**Search over share of Sc replaced by Ti for a target bulk modulus in ScRu (CsCl type)**

For ScRu (CsCl type), the share of Sc replaced by Ti is adjusted until the bulk modulus comes to 140 GPa, within 3 GPa. The bulk modulus is calculated with PET-OMAD-S in UPET. Runs are available only at 0, 25, 50, 75 and 100 %.

The first run, at 75 %, gives 190 GPa. The result is too high. To learn the direction, a second run is made at 25 %. It gives 156 GPa. The last two runs, joined by a straight line, point to about 1 %. The next run is at 0 %, the nearest setting. It gives 141 GPa. No further runs are needed. The tolerance is met.

Below is a table of all runs from this description, listed in order of execution.

\begin{tabular}{lr}
\hline
share replaced (\%) & bulk modulus (GPa) \\
\hline
75 & 190 \\
25 & 156 \\
0 & 141 \\
\hline
\end{tabular}